### A search over pressure for a chosen mean nearest-neighbour distance of GeO2 (P6_222)

For GeO2 (P6_222), the question was at which pressure its mean nearest-neighbour distance would equal 1.7444 Å, to within 0.0030 Å. Runs with optB88-vdW in CP2K 2026.2 were made to answer it. Runs were possible at 0, 4, 8 and 12 GPa and at no intermediate or further settings.

The first value obtained, at 12 GPa, was 1.7234 Å. Because pressure usually brings the atoms closer together, and the value obtained so far was too low, the appropriate next setting was 4 GPa. It gave 1.7378 Å.

A linear estimate from the last two runs put the target at about 0.3 GPa, so the next run was made at the nearest available setting, 0 GPa. It gave 1.7511 Å. Although the target of 1.7444 Å fell between the results for the neighbouring settings 0 GPa and 4 GPa, both missed it by more than the tolerance. The best of them was 4 GPa, which gave 1.7378 Å. A linear estimate put the target at about 2.0 GPa.

Each run described above appears in the table below, ordered by when it was made.

```
pressure (GPa)	mean nearest-neighbour distance (Å)
12	1.7234
4	1.7378
0	1.7511
```